Among 12 films that contain hafnium, which reaches a density of states near the Fermi level of 0.51 states/eV per atom to within 0.03 states/eV per atom? Calculations with the unnamed plane-wave code at the PBEsol level, one crystal at a time, decide it.

Earlier calculations give the mean nearest-neighbour distance of each candidate:

\begin{tabular}{lrrr}
\hline
candidate & crystal structure & film & mean nearest-neighbour distance (Å) \\
\hline
Hf6Al2CN(110) & C2/m & 6.3 Å & 2.2749 \\
Mg2Hf3B10(11-20) & – & 8 Å, Mg at the surface & 1.9522 \\
Hf2Au(110) & I4/mmm & 11.3 Å & 2.8651 \\
HfTiB2(100) & Pmn2\_1 & 6.2 Å & 2.0447 \\
HfTi(010) & Cm & 4.6 Å & 2.7684 \\
ZrHfTi2Si4(100) & – & 10 Å, Hf at the surface & 2.5513 \\
Hf2TaSi2(100) & P4/mbm & 13.6 Å & 2.5636 \\
Hf4ZnAu(110) & – & 9 Å, Zn at the surface & 2.8720 \\
HfCo4Ge6(001) & I-42m & 8.5 Å & 2.3384 \\
Zr2Hf2CN3(11-20) & R3m & 4.8 Å & 2.1819 \\
HfVO4(010) & Cmmm & 13.2 Å & 1.9198 \\
Hf2V2CN3(010) & C2/m & 6.1 Å & 2.0213 \\
\hline
\end{tabular}

Earlier results show that, for films that contain hafnium, the density of states near the Fermi level is mostly higher when the mean nearest-neighbour distance is larger. This guides which candidate comes next.

The first candidate is Hf4ZnAu(110), with a density of states near the Fermi level of 1.35 states/eV per atom.

Since the value is too high, we pick HfTiB2(100) with its smaller mean nearest-neighbour distance (2.0447 Å) and obtain 0.62 states/eV per atom.

From a straight line through the last two points, the mean nearest-neighbour distance should be near 1.9200 Å. We choose HfVO4(010), with 1.9198 Å, and obtain 0.51 states/eV per atom.

The result is within tolerance, so this is the crystal sought, and the search ends after three runs.